Reaching a target pressure in Ti (hcp) by varying the uniaxial strain along z

Which uniaxial strain along z gives Ti (hcp) a pressure of -0.6 GPa, within 0.1 GPa? We find out by calculation with r2SCAN in the unnamed plane-wave code. Runs are available only at +0.5, +1, +1.5, +2, +2.5 and +3 %.

First run: at +1.5 %, the result is -1.7 GPa.

At this point the value is too low. A known fact helps here: stretching a crystal lowers the pressure in it. It points the search toward +0.5 %. The value for +0.5 % is -0.6 GPa.

The target was -0.6 GPa. This result lies within the tolerance, so we stop after two runs.